# Finding the pressure that gives Mg (hcp) the wanted mean nearest-neighbour distance

We want to find the pressure at which Mg (hcp) has a mean nearest-neighbour distance of 3.135 Å, within 0.002 Å. The runs are done with PBE in VASP 6.6.1. Keep in mind that calculations are available only at 0, 0.5, 1 and 1.5 GPa, so the answer has to be one of these settings.

The first run, at 0 GPa, gives 3.175 Å. So far the result is too high. Recall that pressure usually brings the atoms closer together. Following that, we try 0.5 GPa next and obtain 3.161 Å. From the last two runs, a linear estimate gives roughly 1.43 GPa. The closest available choice is 1.5 GPa, where we find 3.136 Å. That is within the tolerance, which ends the search after three runs.